Finding the strain along [1-100] under uniaxial stress that gives GaInCu2O4 (P-3m1) a target uniaxial stress

The task is to find the strain along [1-100] under uniaxial stress at which GaInCu2O4 (P-3m1) has a uniaxial stress of -1.589 GPa, to within 0.300 GPa. The uniaxial stress is calculated with PBEsol in VASP. Keep in mind that the crystal can be computed at -2.4, -1.2, +1.2 and +2.4 % only.

At +1.2 %, the first calculation gives 1.600 GPa. The value so far is too high. Since more stretching needs more tensile stress, the next setting to try is -2.4 %, which gives -3.422 GPa.

From a straight line through the two latest points, the target should be near -1.1 %. At -1.2 %, the nearest possible setting, we get -1.683 GPa. Since this value lies within the tolerance, no further run is needed.